Here I determine, with HSE06 calculations in the unnamed plane-wave code, the biaxial strain in the (001) plane at which ZnSnAs2 (I-42d) has a maximum zone-centre phonon frequency without LO shift of 238.1 cm⁻¹ within 0.4 cm⁻¹. Runs were possible only at -1, -0.5, 0, +0.5 and +1 %, so the answer is limited to these settings.

The first run, at +0.5 %, gives 233.8 cm⁻¹. As the value is too low and one run leaves the direction open, my second run is at +1 %, with 231.9 cm⁻¹.

A linear estimate gives about -0.63 %. The nearest setting to that is -0.5 %, where the result is 238.2 cm⁻¹. This is within the tolerance, so I stopped after three runs.